This brief records a search among 10 crystals that contain antimony for a maximum zone-centre phonon frequency without LO shift of 747.35 cm⁻¹ (tolerance 20.00 cm⁻¹). Each candidate is calculated in turn with MACE 0.3.16 at the MACE-MPA-0 level.

Earlier calculations provide the volume per atom for every candidate, as given in the following table.

\begin{tabular}{lrr}
\hline
candidate & structure & volume per atom (Å³) \\
\hline
AlGa2Sb3 & I-4m2 & 29.814 \\
Ag6SbPTe6 & R3m & 29.284 \\
Ga2BiSb & R3m & 31.241 \\
In2Ni3Sb2 & Cm & 18.402 \\
Sc5PtSb3 & P6\_3/mcm & 21.746 \\
AlGa2SbP4 & P-4m2 & 22.695 \\
Zr4CoIr3Sb4 & P-43m & 20.593 \\
Li4VSbO6 & C2 & 9.703 \\
KHf2SbO6 & I-42m & 13.631 \\
ScPb2SbO6 & Fm-3m & 13.781 \\
\hline
\end{tabular}

For crystals that contain antimony, previous results indicate that the maximum zone-centre phonon frequency without LO shift is mostly lower where the volume per atom is larger. The choice of candidates is guided accordingly. The search starts with Ga2BiSb, and the result is 189.90 cm⁻¹. The last value being too low, KHf2SbO6 follows, with a smaller volume per atom of 13.631 Å³. It returns 749.32 cm⁻¹. This candidate satisfies the target within the tolerance, which completes the search after two runs.